**Crystals of space group Fddd: locating a crystal with a prescribed formation energy**

Among 8 crystals of space group Fddd, the aim was to find one with a formation energy of -0.42 eV/atom within 0.06 eV/atom. The formation energy was calculated for one candidate at a time with PBE+U in VASP.

For all candidates, the mean atomic mass had been determined previously. The values are listed below.

| candidate | mean atomic mass (u) |
|---|---|
| K3Mn2BiO6 | 44.3 |
| BaMn2As2O10 | 37.1 |
| Fe2HgP2O8 | 38.6 |
| Tl3Ni2O4 | 88.3 |
| Ni2HgAs2O8 | 45.8 |
| GdPd2C2 | 78.8 |
| K3Mn2O4 | 32.4 |
| Cr2CdAs2O10 | 35.1 |

Earlier results for crystals of space group Fddd had shown a tendency for those with a higher mean atomic mass to have a higher formation energy as well, and the search made use of this.

The initial candidate, Cr2CdAs2O10, gave a formation energy of -1.75 eV/atom. Since the value fell short of the target, the next candidate had a higher mean atomic mass. This was GdPd2C2 (78.8 u), which gave 0.43 eV/atom. Since the value exceeded the target, the next candidate had a lower mean atomic mass. This was K3Mn2BiO6 (44.3 u), which gave -1.72 eV/atom. The next candidate, Ni2HgAs2O8, was chosen for its higher mean atomic mass of 45.8 u, because the previous value was too low. It gave -1.34 eV/atom. No further candidate was calculated. Taken together, the results and the search rule indicated mean atomic mass between 45.8 u and 78.8 u for the wanted crystal, yet no untried candidate had a value there. Of all the results, that of GdPd2C2 came closest, with 0.43 eV/atom.